The aim is to identify, among 9 crystals of three elements, a crystal whose minimum direct gap is 0.5 eV within 0.1 eV. Candidates are calculated sequentially with HSEsol, using VASP. Structural relaxation preceded the calculations and was carried out with PBE+D3(BJ).

The table below gives the known mean atomic mass of every candidate.

| candidate | structure | mean atomic mass (u) |
|---|---|---|
| SnSeS | P2_1/m | 76.58 |
| Bi4Te3Se3 | P2/m | 145.56 |
| ZrSeS | P3m1 | 67.42 |
| ZrSnS4 | P2/m | 56.36 |
| GaInS2 | P-6m2 | 62.17 |
| ZrSnS4 | P-3m1 | 56.36 |
| GaInSe2 | P-3m1 | 85.62 |
| CuAgI2 | P2_1/m | 106.30 |
| ScAlO3 | P3m1 | 23.99 |

Earlier results show that for crystals of three elements the minimum direct gap is mostly smaller when the mean atomic mass is higher. The choice of candidates follows this trend.

1. Starting with CuAgI2, the calculated minimum direct gap is 2.2 eV.
2. The result is too high. The next candidate therefore has a higher mean atomic mass: Bi4Te3Se3, at 145.56 u, which gives 0.5 eV.

The result agrees with the target of 0.5 eV within the tolerance, and this crystal is therefore the one that was sought.